Biaxial strain in the (001) plane as a control on the volume per atom of MnGa2FeF10 (C2/m)

The task was to find the biaxial strain in the (001) plane that brought the volume per atom of MnGa2FeF10 (C2/m) to 13.1 Å³, within 0.1 Å³. Calculations were done with PBE in the unnamed code. The search was limited to the settings for which runs were possible, namely -3, -1.5, 0, +1.5 and +3 %.

Starting at 0 %, we obtained 13.5 Å³. Because stretching a crystal usually gives it more volume, and the value so far was too high, we moved to −3 %. It gave 13.1 Å³. The value was within the tolerance, which ended the search.